Sought among 8 single layers that contain chlorine: a density of states near the Fermi level of 1.190 states/eV per atom, within 0.020 states/eV per atom. Candidates are calculated one at a time with PBE in SIESTA 5.4.2. Each candidate's mean nearest-neighbour distance is already known from earlier calculations:

```
candidate  mean nearest-neighbour distance (Å)
ZnNiPCl                                 2.2912
CuBrCl                                  2.5062
FeCl2                                   2.4786
ZnCuPCl                                 2.3354
CoPd5Cl2                                2.6288
FeCuCl4                                 2.4315
FeClO                                   2.1221
FeBrCl                                  2.5305
```

Among single layers that contain chlorine, those with a larger mean nearest-neighbour distance have mostly had a higher density of states near the Fermi level in earlier results, which guides the search.

1. First candidate: FeCl2, 0.852 states/eV per atom.
2. Below the target, so a larger mean nearest-neighbour distance is tried next. CoPd5Cl2, at 2.6288 Å, gives 1.185 states/eV per atom.

Match found after two runs: this crystal meets 1.190 states/eV per atom within tolerance.